Which of 12 crystals that contain tin has a band gap of 0.93 eV, within 0.20 eV? The band gap is calculated with mTASK in VASP, one candidate at a time. Prior to these calculations, the structures were relaxed with r2SCAN. The mean atomic mass of each candidate is already known and is listed below.

```
candidate	structure	mean atomic mass (u)
SnS2	Fd-3m	61
CdSnP2	P-4m2	73
SnO2	Pbca	50
Cu5Sn	R32	73
Sn2SO3	R-3m	53
Sn4S7O	R3m	60
Si5SnN8	Pm	27
CdCu2SnSeS3	Cm	67
HfSnO4	P2_1/c	60
TiSnO4	I-4m2	38
CdCu2SnSe3S	Cm	78
HgSn2C3N6	C2/m	47
```

Earlier results for crystals that contain tin show that a higher mean atomic mass mostly comes with a smaller band gap. This trend guides the choice of candidates. First, HfSnO4 is calculated. Its band gap is 4.51 eV. The value lies above the target, so CdCu2SnSe3S, whose mean atomic mass is higher at 78 u, is calculated next. It gives 0.47 eV. This is below the target, so the next candidate has a lower mean atomic mass: CdSnP2, with a mean atomic mass of 73 u. It gives 0.97 eV. This crystal therefore meets the criterion, and the search stops after three runs.